This section determines, by calculation with PBEsol in VASP 6.6.1, the strain along [0001] under uniaxial stress that gives Al5C3N (P6_3/mmc) a mean nearest-neighbour distance of 1.947 Å to within 0.001 Å. At settings other than -2, -1, 0, +1 and +2 %, no runs could be done.

The search begins at 0 %, where the result is 1.955 Å. The current result is too high, and stretching a crystal usually moves its atoms apart. This fixes the side on which the next setting is chosen. At -1 % the calculation gives 1.951 Å. A straight line fitted through the two latest points meets the target near -2.0 %. The closest setting available, -2 %, yields 1.947 Å. This lies within the tolerance, and the search ends after three runs.

For reference, the complete sequence of runs is given below.

| strain (%) | mean nearest-neighbour distance (Å) |
|---|---|
| 0 | 1.955 |
| -1 | 1.951 |
| -2 | 1.947 |